The question here is which of 15 crystals that contain niobium has a formation energy of -0.760 eV/atom, within 0.100 eV/atom. The formation energy is calculated with PBEsol in VASP, one candidate at a time.

Earlier calculations give the volume per atom for every candidate, as follows:

| candidate | volume per atom (Å³) |
|---|---|
| Nb6AlPt (P-4m2) | 16.90 |
| Nb5Ag3 (C2/m) | 17.25 |
| Sc2TiNbAg4 (Pmm2) | 17.74 |
| ScNbPb4 (I422) | 25.18 |
| Hf4Ta2NbC7 (C2/m) | 11.62 |
| HfNb7N8 (P2/m) | 10.62 |
| ZrNbO4 (Pmmm) | 12.24 |
| ZrNbC (R3m) | 15.18 |
| HfTiNbN3 (Cmmm) | 10.45 |
| ZrHfNbSe6 (P3m1) | 21.93 |
| ZrTiNbN3 (P3m1) | 10.53 |
| SrNb2Sn3O9 (P-3m1) | 15.54 |
| NbAlCoCu (P4mm) | 13.02 |
| TaNbN2 (Pm) | 11.25 |
| NbO2 (I4_1/a) | 11.50 |

For crystals that contain niobium, earlier results suggest that the volume per atom and the formation energy mostly rise together: a larger volume per atom tends to mean a higher formation energy. I chose the candidates with this in mind. The first candidate was Hf4Ta2NbC7, with a formation energy of -0.911 eV/atom. Since the result is below the target, I moved to a larger volume per atom and took ZrNbO4 (12.24 Å³), which gave -3.018 eV/atom. With ZrNbO4, the result went the wrong way, which shows that the volume per atom doesn't decide everything. I continued the search. Since the result is below the target, I moved to a larger volume per atom and took ZrHfNbSe6 (21.93 Å³), which gave -0.788 eV/atom. Since that is close enough to -0.760 eV/atom, this crystal is the one the search was meant to find, and the search ends after three runs.